Which of 12 crystals of four elements has a formation energy of -2.408 eV/atom, within 0.090 eV/atom? We calculate the formation energy one candidate at a time with PBEsol in Quantum ESPRESSO 7.5. We start from the mean atomic mass, already known for all candidates:

```
candidate,structure,mean atomic mass (u)
Ti2VW2N5,I4mm,58.44
Zn3CdHgS5,R3m,66.94
HfTaNbN3,P2_1/m,82.39
Ba2Cu3AgO4,C2/m,63.72
Ga3InSb2N6,P31m,54.30
NaAgBrF,R3m,57.44
Ba3Sn2B6O16,P-1,35.94
Na2BeSiO4,Pc,18.38
YAl2InO6,R32,35.37
ZrNbCN,P4mm,52.54
BaSrZr2O6,Cmmm,50.34
TaNb3As2P2,Pmm2,83.93
```

Earlier results for crystals of four elements show that those with a higher mean atomic mass mostly have a higher formation energy. We use this to guide the choice.

First comes Ga3InSb2N6, with a result of 0.049 eV/atom. This is too high, so we move to a crystal with a lower mean atomic mass: Na2BeSiO4, with 18.38 u. It gives -2.516 eV/atom. Too low, so we pick YAl2InO6, with a higher mean atomic mass of 35.37 u, and get -2.846 eV/atom. YAl2InO6 moves the result away from the target, which shows the limits of the mean atomic mass as a guide. We need a higher result, so we take Ba3Sn2B6O16, with a higher mean atomic mass of 35.94 u. The calculation gives -2.469 eV/atom. This crystal matches the target of -2.408 eV/atom, and the search ends.